At which share of S replaced by Se does the density of SrS (rock salt) reach 4.41 g/cm³, within 0.04 g/cm³? Calculations with SevenNet-l3i5+D3(BJ) in SevenNet 0.13.0 answer this. Calculations are available only at the following settings: 0, 25, 50, 75 and 100 %.

At 100 %, the result is 4.60 g/cm³. Starting at an extreme setting gave a value above the target. The remaining candidates therefore all lie on one side, and 50 % is tried next. The result is 4.17 g/cm³. From the last two runs, a linear estimate gives about 78 %. The closest available setting, 75 %, yields 4.39 g/cm³. The result is close enough to the target of 4.41 g/cm³, and the search stops here.